# Finding the biaxial strain in the (0001) plane that gives WTeSe (P-3m1) its wanted minimum direct gap

This search asks at which biaxial strain in the (0001) plane WTeSe (P-3m1) reaches a minimum direct gap of 1.861 eV, within 0.020 eV. GPAW with HSE06@PBE supplies the values. r2SCAN+D3(BJ) provides the relaxed crystal structures that these calculations start from. The available runs use -1, 0, +1 and +2 %, and nothing lies in between.

At 0 %, the first calculation yields 1.719 eV. This is too low, and a single run does not show which way to go. A second run at −1 % gives 1.864 eV. This lies within the tolerance, so the search stops after two runs. Exactly 1.861 eV would correspond to about −0.98 %, interpolating between the runs.